Here's a search through 10 crystals that contain oxygen for a minimum direct gap of 1.39 eV (tolerance 0.10 eV). Each minimum direct gap is a PBEsol+D3(BJ) calculation in VASP 6.6.1, done one candidate at a time. These are the mean nearest-neighbour distance values from earlier calculations, one per candidate:

```
candidate,structure,mean nearest-neighbour distance (Å)
La2O3,P-3m1,2.4030
GeO2,R32,1.7678
Mg3ZnGe2O8,R-3m,1.8745
GeO2,rutile,1.8946
TeO3,R-3c,1.9296
SiGeO4,I4_1md,1.7883
LiHO,P4/nmm,1.2918
SrSnO3,cubic perovskite,2.1897
Mg3ZnSn2O8,R-3m,1.9984
CO2,R32,1.3865
```

What helps here is that, in earlier results for crystals that contain oxygen, a larger mean nearest-neighbour distance has mostly come with a smaller minimum direct gap. So the mean nearest-neighbour distance can guide which one to check.

The first candidate is LiHO, and its minimum direct gap comes out at 4.33 eV. That's too high, so next is a crystal with a larger mean nearest-neighbour distance: TeO3, at 1.9296 Å. It gives 1.46 eV. TeO3 meets the target with 1.46 eV, against 1.39 eV, after two runs.